The task is to pick out, among 8 crystals of two elements, one with a minimum direct gap of 6.1 eV, within 0.1 eV. Each candidate is calculated in turn with PBE+D3(BJ) in SIESTA. Before these calculations, the crystal structures had been relaxed with a different method, LDA.

For every candidate, the mean atomic mass is known in advance and given in the following table.

<table>
<tr><th>candidate</th><th>mean atomic mass (u)</th></tr>
<tr><td>AlAs (wurtzite)</td><td>51</td></tr>
<tr><td>CdSb (Pbca)</td><td>117</td></tr>
<tr><td>Ga2O3 (C2/m)</td><td>37</td></tr>
<tr><td>AlP (wurtzite)</td><td>29</td></tr>
<tr><td>GeO2 (P3_221)</td><td>35</td></tr>
<tr><td>SiO2 (C222_1)</td><td>20</td></tr>
<tr><td>SiC (R3m)</td><td>20</td></tr>
<tr><td>P3N5 (Imm2)</td><td>20</td></tr>
</table>

Earlier results for crystals of two elements offer a useful guide: among them, a higher mean atomic mass mostly goes with a smaller minimum direct gap. That pattern shapes the choice of which candidate to try.

The search starts with Ga2O3, which gives 2.5 eV.

Since the value is below the target, the search moves to a crystal with a lower mean atomic mass, namely SiO2 (20 u), which gives 6.1 eV.

With that, the target of 6.1 eV is met within the tolerance, and the search has found its crystal after two runs.